Among 10 crystals that contain copper, we look for one with a formation energy of −1.522 eV/atom, within 0.050 eV/atom, calculating each candidate separately with PBEsol in Quantum ESPRESSO. The mean nearest-neighbour distance of each candidate is known from earlier calculations and is listed below.

\begin{tabular}{lr}
\hline
candidate & mean nearest-neighbour distance (Å) \\
\hline
Al8Cu3Rh (C2) & 2.491 \\
ZnCdCu2O4 (P4/mmm) & 2.181 \\
AlInCu2S4 (I-4) & 2.299 \\
InCu3O2 (R-3m) & 1.936 \\
Al2CuPt (P4/mmm) & 2.597 \\
Zr2ZnCu3 (P-3m1) & 2.637 \\
SrFeCuO3 (Amm2) & 2.010 \\
Sc3Cu2AuSi3 (Amm2) & 2.535 \\
Al3Cu2AgO6 (C2/m) & 1.887 \\
Ga2Cu4O7 (P6\_3/mmc) & 1.925 \\
\hline
\end{tabular}

Within crystals that contain copper, those with a larger mean nearest-neighbour distance have mostly shown a higher formation energy in earlier results, and this guides the search.

The first candidate is Sc3Cu2AuSi3, and its formation energy comes out as −0.769 eV/atom. Too high. A smaller mean nearest-neighbour distance should help, so ZnCdCu2O4 (2.181 Å) comes next and yields −0.724 eV/atom. For ZnCdCu2O4, the result moved away from the target. This shows that the mean nearest-neighbour distance is not the whole story. The search goes on from here. Since the value is too high, we turn to Al3Cu2AgO6, with a smaller mean nearest-neighbour distance of 1.887 Å. The result is −2.080 eV/atom. A linear estimate based on the last two results points to a mean nearest-neighbour distance of about 2.008 Å, and SrFeCuO3, the nearest remaining candidate at 2.010 Å, yields −1.533 eV/atom. This is the crystal that was sought, and no further candidates need to be checked.